Which of 12 crystals that contain sodium comes to a band gap of 5.542 eV, within 0.100 eV, is found by calculating the candidates one after another with PBE+D3(BJ) in CP2K. The atomic positions and cell shapes come from an earlier relaxation with PBEsol, a different method from the one used for the values themselves. The following table shows the mean atomic mass of each candidate, a property available before the search begins.

| candidate | mean atomic mass (u) |
|---|---|
| Na6Te5O (P31m) | 66 |
| NaAg4Bi2 (R-3m) | 125 |
| NaCu7O4 (C2/m) | 44 |
| Na6Se5O (P3) | 46 |
| NaLaS2 (R-3m) | 57 |
| K3NaTe2O6 (P-3) | 41 |
| Na3AuH4O4 (Cm) | 28 |
| BaNa4SrCd2Sb4 (Pm) | 86 |
| Na3AgF4 (Pm-3m) | 32 |
| NaLiCl2 (R-3m) | 25 |
| Ba5NaCaLiN2 (Amm2) | 78 |
| NaBr2Cl (P4/mmm) | 55 |

For crystals that contain sodium, earlier results suggest a useful rule: where the mean atomic mass is higher, the band gap is mostly smaller. This helps decide which candidate to try.

The first candidate is NaLaS2, whose band gap comes out at 2.437 eV. The result is below the target. Turning to a crystal with a lower mean atomic mass, we pick Na3AuH4O4 (28 u) and get 0.159 eV. The result for Na3AuH4O4 moved away from the target, against the rule of thumb, so the mean atomic mass is not all that counts. The search goes on. Since the value falls short, the search moves to NaLiCl2, whose mean atomic mass of 25 u is lower. It gives 5.582 eV. This result is within the tolerance, and so this crystal is the answer to the search.